### Setting the minimum direct gap of Si3GeO8 (P3) by adjusting the pressure

The task is to find the pressure at which Si3GeO8 (P3) has a minimum direct gap of 6.922 eV, to within 0.010 eV. The minimum direct gap is calculated with HSE06@PBE in GPAW 26.7.0. The crystal structures were relaxed beforehand with r2SCAN. Keep in mind that the crystal can be computed at 0, 1.5, 3 and 6 GPa only.

The search begins with a run at 0 GPa, which gives 6.782 eV.

Next comes 1.5 GPa, which gives 6.864 eV. It is chosen because the first run, made at the extreme setting, gave a value that was too low, so only settings on the opposite side are left to try.

The linear estimate from the last two runs is about 2.6 GPa. The closest setting we can use is 3 GPa, and there the result is 6.928 eV.

Since this value lies within the tolerance, no further run is needed.